## Finding the strain along [0001] under uniaxial stress that gives C (P6_3/mmc) the wanted maximum zone-centre phonon frequency without LO shift

Using PBEsol in VASP, we look for the strain along [0001] under uniaxial stress at which C (P6_3/mmc) has a maximum zone-centre phonon frequency without LO shift of 1336 cm⁻¹, give or take 2 cm⁻¹. The workflow supports runs at -0.8, 0, +0.8 and +1.6 % and at no other settings.

To begin with, we calculate at +0.8 % and get 1306 cm⁻¹. This is below the target, and one point is not enough to show which way to move. A second run at +1.6 % gives 1304 cm⁻¹. This went in the wrong direction, so we switch to 0 % on the other side, which gives 1316 cm⁻¹. The last step went the right way but not far enough, so we go further, to −0.8 %. That gives 1336 cm⁻¹. That is within the tolerance, so the search stops here.